Among 10 crystals that contain lithium, one with a density of states near the Fermi level of 0.177 states/eV per atom ± 0.010 states/eV per atom is to be found. PBE calculations in FLEUR MaX-R8.1 are made for one candidate at a time. All structures had been relaxed beforehand, with LDA. Already available for all candidates is the mean atomic mass, as listed below.

```
candidate          mean atomic mass (u)
LiInO (P4/mmm)                     45.9
Li2Zn4PdPt (R-3m)                  72.1
Li2Zn2InSb (R3m)                   63.5
LiAlPbAs2 (Pmmm)                   78.2
Li2AgPd (Heusler)                  57.0
LiCdAu2Pd4 (Pmmm)                 117.4
LiAlPbBi2 (Pmmm)                  131.8
LiAg3 (Cmmm)                       82.6
LiVS2 (P-3m1)                      30.5
Li2H (CdI2 type)                    5.0
```

Previous calculations on crystals that contain lithium mostly show a higher density of states near the Fermi level for those with a higher mean atomic mass. The search was guided accordingly.

The first candidate is LiVS2, for which 0.424 states/eV per atom is obtained. With the result above the target, Li2H is calculated next, as its mean atomic mass of 5.0 u is lower. This yields 0.183 states/eV per atom. Since the result lies within the tolerance of the target, the search among the crystals is ended here, after two runs.